### Target surface energy: a search through films that contain zinc

This search covers 8 films that contain zinc. It looks for a surface energy of 0.4 J/m², within 0.1 J/m². Each run is a PBEsol+D3 calculation in SIESTA 5.4.2 for a single candidate. The mean nearest-neighbour distance of each candidate is known from earlier calculations. The values are listed below.

```
candidate        crystal structure    film  mean nearest-neighbour distance (Å)
ZnF2(110)                   rutile   6.8 Å                                1.968
ZnS(110)               zinc blende   3.9 Å                                2.262
ZnO(110)               zinc blende   8.1 Å                                1.921
K2Zn6O7(100)              P4_2/mnm  10.8 Å                                2.015
Zn2CdO3(100)                Cmc2_1  10.1 Å                                1.962
MgZnSe2(11-20)                 R3m   6.1 Å                                2.452
ZnHg2Te3(010)                 Imm2  13.8 Å                                2.693
Zn3Te2Se(11-20)               P3m1   8.5 Å                                2.520
```

The choice of candidates relies on earlier results for films that contain zinc. There, the surface energy mostly falls as the mean nearest-neighbour distance rises. Those with a larger mean nearest-neighbour distance mostly have a lower surface energy.

The first calculation is for K2Zn6O7(100). The result is 1.1 J/m². The value lies above the target. So the next candidate should have a larger mean nearest-neighbour distance. MgZnSe2(11-20) is chosen, at 2.452 Å. Its result is 0.7 J/m². Since the value is too high, ZnHg2Te3(010) follows. Its mean nearest-neighbour distance of 2.693 Å is larger. The calculation gives 0.3 J/m². The tolerance is met. This crystal is the result of the search.